**Target density of Li2ZrTeO6 (R3): scan over biaxial strain in the (0001) plane**

The question was at which biaxial strain in the (0001) plane the density of Li2ZrTeO6 (R3) would come to 4.89 g/cm³, with a tolerance of 0.01 g/cm³. Calculations with PBE in the unnamed code were used to answer it. Only the settings -1.6, -0.8, 0, +0.8 and +1.6 % were accessible to the calculations.

The first run, at 0 %, gave 4.94 g/cm³. So far the value had been too high. It is established that stretching a crystal usually lowers its density, so +1.6 % was chosen for the next run, and it gave 4.84 g/cm³.

From the last two runs, a linear estimate placed the target near +0.80 %. We used the closest available setting, +0.8 %, and obtained 4.89 g/cm³. With this result inside the tolerance, the search was complete after three runs.